# Adjusting the biaxial strain in the (001) plane to reach a target mean nearest-neighbour distance in Ga3As2N (I-4m2)

For Ga3As2N (I-4m2), a mean nearest-neighbour distance of 2.2450 Å is wanted, with a tolerance of 0.0010 Å. The biaxial strain in the (001) plane is changed from run to run, and the mean nearest-neighbour distance is calculated each time with PET-OMat-S+D3(BJ) in UPET. For this question, the settings at which runs can be carried out are -0.8, 0, +0.8 and +1.6 %, and no others.

The first run is made at 0 %, and a value of 2.2493 Å is obtained.

A value that is too high has been obtained. As stretching a crystal usually moves its atoms apart, the next run is made at -0.8 %. This run yields 2.2424 Å. Settings -0.8 % and 0 % are neighbours, and their results enclose the target, 2.2450 Å. Neither of them is close enough, so the search ends without a match. The best result, 2.2424 Å, is given by -0.8 %. By linear interpolation, the target would be reached at about -0.50 %.